Search among crystals of space group P6_3/mmc for a target density

The aim was to find, among 10 crystals of space group P6_3/mmc, one whose density is 5.974 g/cm³ to within 0.100 g/cm³. I used PBEsol in GPAW 26.7.0 and calculated one candidate at a time.

The table below gives the known mean atomic mass of every candidate.

\begin{tabular}{lr}
\hline
candidate & mean atomic mass (u) \\
\hline
Cs3As & 118.4 \\
AlInSe3 & 75.7 \\
Zr3C2 & 59.5 \\
Ti2GeC & 45.1 \\
Al3Sn & 49.9 \\
Rb2S & 67.7 \\
InAgAu & 139.9 \\
LiCdSn & 79.4 \\
Sc3Al & 40.5 \\
Ti3Al3C5 & 25.9 \\
\hline
\end{tabular}

For crystals of space group P6_3/mmc, earlier results indicate that a higher mean atomic mass mostly goes with a higher density, and I chose the candidates with this in mind. A first run for Rb2S gives 3.541 g/cm³. Since the result is too low, the next candidate has a higher mean atomic mass. I chose LiCdSn (79.4 u), which gives 6.031 g/cm³. The candidate LiCdSn gives 6.031 g/cm³ and meets the target of 5.974 g/cm³, after two runs.